At which biaxial strain in the (001) plane does the volume per atom of Fe2NiPt (P2/m) reach 12.549 Å³, within 0.030 Å³? Calculations with PET-OMat-S in UPET answer this. The settings available for runs are -1.5, -0.75, 0, +0.75 and +1.5 %, and no others.

The search begins with a run at 0 %, which gives 12.713 Å³. The value so far is too high. We know that stretching a crystal usually gives it more volume. This points to -0.75 % as the next setting. It gives 12.570 Å³. The result lies within the tolerance. No further runs are needed.